Finding the share of N replaced by C that gives TaWN2 (Pmm2) the wanted lattice parameter c

The task here is to find the share of N replaced by C at which TaWN2 (Pmm2) has a lattice parameter c of 5.0731 Å, allowing 0.0060 Å either way. The calculations use WC in SIESTA 5.4.2. The settings at which I am able to carry out runs are 0, 25, 50, 75 and 100 %.

I begin at 0 %, which gives 5.0155 Å. The first run sat at one end of the available settings and fell short. That leaves me settings on one side only. The next is 50 %, and it gives 5.0734 Å. The result is close enough to the target, so I end the search after two runs. If I interpolate between the runs, the value of exactly 5.0731 Å lies at about 49.7 %.